### Searching among crystals of three elements for a crystal with a chosen density

Among 13 crystals of three elements, the aim is to find a crystal with a density of 11.54 g/cm³, within 0.30 g/cm³. Each candidate is calculated in turn, using r2SCAN in GPAW.

For all candidates the mean atomic mass is known in advance, as the following table shows.

| candidate | structure | mean atomic mass (u) |
|---|---|---|
| PdPtSi2 | Pmc2_1 | 89.42 |
| HfSiS4 | I4_1/amd | 55.80 |
| Si3Ge3Sn2 | Cm | 67.45 |
| LiCdAs | half-Heusler | 64.76 |
| Si5Sn2C | Cmm2 | 48.73 |
| ZrTa3Si8 | Amm2 | 71.56 |
| ZnHg3Te4 | P-43m | 147.19 |
| LuVS4 | I4_1/amd | 59.03 |
| TaNbN2 | Pmmn | 75.47 |
| SiGeO4 | P2_1 | 27.45 |
| Ag2AuBi2 | Cmce | 166.13 |
| CsCu3S2 | P-3m1 | 64.61 |
| Al3GaH12 | R-3m | 10.17 |

Earlier results for crystals of three elements indicate that a higher mean atomic mass mostly goes with a higher density, and the workflow uses this to choose among the candidates.

The first candidate is LuVS4, whose density comes out as 4.24 g/cm³.

This is too low, so the next candidate should have a higher mean atomic mass. The choice is ZnHg3Te4, whose mean atomic mass is 147.19 u, and it gives 7.27 g/cm³.

With the last result too low, Ag2AuBi2 is chosen next for its higher mean atomic mass of 166.13 u. Its calculation gives 11.67 g/cm³.

This crystal satisfies the target within the tolerance, which ends the search after three runs.